One of 8 crystals that contain magnesium is wanted with a maximum zone-centre phonon frequency without LO shift of 345.9 cm⁻¹, within 10.0 cm⁻¹. Candidates are calculated one at a time with PBE, using the unnamed plane-wave code. For every candidate, the mean atomic mass is known in advance and given in the following table.

```
candidate    structure  mean atomic mass (u)
Mg2ZnCdO4         Amm2                  36.3
MgAlAu2       P6_3/mmc                 111.3
Li2MgSn         P4/mmm                  39.2
MgCd3         P6_3/mmc                  90.4
Mg2SiSnN4          I-4                  31.4
Mg2Zn2TeSe3       P3m1                  68.0
MgIn           WC type                  69.6
MgZnCd2S4         Pmmm                  55.3
```

The choice is guided by a trend seen in earlier results for crystals that contain magnesium: those with a higher mean atomic mass mostly have a lower maximum zone-centre phonon frequency without LO shift. The calculation begins with Mg2SiSnN4 and returns 749.8 cm⁻¹. That is too high, so the next candidate should have a higher mean atomic mass: MgIn, with 69.6 u. It gives 216.6 cm⁻¹. Following a straight line through the last two points leads to a mean atomic mass of about 60.3 u. The best match left is MgZnCd2S4, with 55.3 u, and the calculation returns 281.8 cm⁻¹. On a linear estimate from the last two results, the target lies at a mean atomic mass near 41.2 u. Li2MgSn, with 39.2 u, is the closest of the remaining crystals and gives 341.9 cm⁻¹. This is within the tolerance of the target value, so this crystal is the answer.